## How the pressure sets the change in volume per atom of Ba2ZrTiO6 (P4/mmm)

Our aim is a change in volume per atom of -3.28 % for Ba2ZrTiO6 (P4/mmm), within 0.20 %, by choosing the pressure. We find the right setting through rigid-ion Morse calculations done with LAMMPS. Only the following settings can be computed: 2, 4, 6 and 8 GPa.

We begin at 2 GPa, which gives -1.13 %. Too high at the first, end-of-range setting. That leaves settings on one side only. The next, 6 GPa, gives -3.18 %. This value is close enough to the target, so the search is finished.